The in-plane stress of In2AsP (P-4m2) should reach -2.685 GPa, within 0.200 GPa. The biaxial strain in the (100) plane needed for this is found from LDA calculations in GPAW. Calculations are available only at the following settings: -2, -1, +1 and +2 %.

A first run is made at +1 %. It gives 1.175 GPa. It is known that more stretching needs more tensile stress. As the value is too high, the search moves to -2 % and obtains -2.596 GPa. The value falls inside the tolerance around the target, -2.685 GPa, and the search ends.